## Finding the right share of V replaced by Ti for a chosen lattice parameter c in VO2 (P4_2/mnm)

We look for the share of V replaced by Ti that gives VO2 (P4_2/mnm) a lattice parameter c of 2.84 Å, within 0.01 Å. Each run is a PBEsol calculation in VASP 6.6.1. Runs were possible at a fixed set of settings only. These were 0, 25, 50, 75 and 100 %.

We start at 0 %. The result is 2.81 Å. With 50 %, the value is 2.90 Å. This setting comes next because the first run, at one end of the range, gave a value that was too low. Only one side was left to try. Draw a straight line through the last two points. It reaches the target near 17 %. At 25 %, the nearest option, the result is 2.84 Å. This is close enough to the target of 2.84 Å. The search stops after three runs.